# Finding the pressure that gives Ga2Fe3Co3C (P4mm) its wanted change in volume per atom

For Ga2Fe3Co3C (P4mm), we search for the pressure that brings the change in volume per atom to -3.1 %, within 0.1 %. Each run uses PBE in Quantum ESPRESSO. The available runs use 1.5, 3, 4.5 and 6 GPa, and nothing lies in between.

The search begins at 3 GPa, which gives -1.6 %. The result lies above the target, and one run leaves the direction open. We therefore calculate at 1.5 GPa and find -0.8 %. From a straight line through the last two points, the target lies at about 5.8 GPa. The nearest setting, 6 GPa, gives -3.0 %. This meets the target of -3.1 % within the tolerance, after three runs in total.